## Selection from crystals of space group P3m1 that contain sulfur by density

The density is calculated with r2SCAN+D3(BJ)-ATM in the unnamed plane-wave code for one candidate at a time, until one of 9 crystals of space group P3m1 that contain sulfur gives 3.9 g/cm³ within 0.1 g/cm³.

The candidates are listed with their known mean atomic mass.

```
candidate	mean atomic mass (u)
TaWTeS3	98.1
HfSeS	96.5
WMoSeS3	75.8
TaReTeS3	98.5
In2TeS	97.3
Ga3In5Te2Se2S4	82.8
MgZn2SeS2	49.7
ZrNb2SnS8	54.4
Hg8Te2Se3S3	137.1
```

The choice is guided by a trend seen in earlier results for crystals of space group P3m1 that contain sulfur: the mean atomic mass and the density mostly rise together.

TaWTeS3 is calculated first, giving 7.9 g/cm³. Since the value is too high, MgZn2SeS2 is calculated next for its lower mean atomic mass of 49.7 u. The result is 3.9 g/cm³. The search ends with MgZn2SeS2, whose value of 3.9 g/cm³ meets the target of 3.9 g/cm³ after two runs.